For Mg2Zn3O5 (R3m), the pressure giving a density of 4.819 g/cm³ within 0.007 g/cm³ is sought by calculation (LDA, SIESTA). The calculations can be done at 0, 1.5, 3 and 4.5 GPa and at no other settings.

At 0 GPa the first run gives 4.687 g/cm³.

The value is too low. Pressure raises the density, so the search moves to 3 GPa, which gives 4.779 g/cm³.

From a linear estimate through the last two points, the target lies at about 4.3 GPa. The nearest setting available is 4.5 GPa, which gives 4.823 g/cm³.

The target was 4.819 g/cm³, and this result is within tolerance. Done.